The aim is to find, among 15 crystals of space group R3m that contain antimony, a crystal with a volume per atom of 35.30 Å³, accepted within 0.50 Å³. Each candidate is calculated separately with SevenNet-l3i5, using SevenNet. The following table gives the mean atomic mass of every candidate, which is known in advance.

```
candidate    mean atomic mass (u)
TiCrCoNiSb2                 76.83
Ga6InSb5P2                  85.99
LiSbSO                      44.19
Al3BSb3As                   66.49
GaInSbP                     84.32
AlIn4Sb5                   109.51
Al5Sb4As                    69.69
GaHgSbS                    106.03
TiCrNi2Sb2                  76.79
FeSbO3                      45.12
Ga2SbAs                     84.03
Al8Sb3AsP4                  48.75
GaInSbN                     80.08
Al4GaSb3P2                  60.49
Al3Ga2Sb2P3                 55.68
```

Among crystals of space group R3m that contain antimony, a higher mean atomic mass has mostly gone with a larger volume per atom in earlier results. This trend guides the choice of candidates.

The first crystal to be calculated is TiCrNi2Sb2, and the result is 17.42 Å³.

Since the value is too low, a candidate with a higher mean atomic mass is chosen next. This is GaHgSbS, whose mean atomic mass is 106.03 u, and its result is 28.59 Å³.

The result is below the target. The search therefore moves to a crystal with a higher mean atomic mass, AlIn4Sb5 (109.51 u), which gives 35.27 Å³.

This crystal is the one that was looked for, so the search ends here.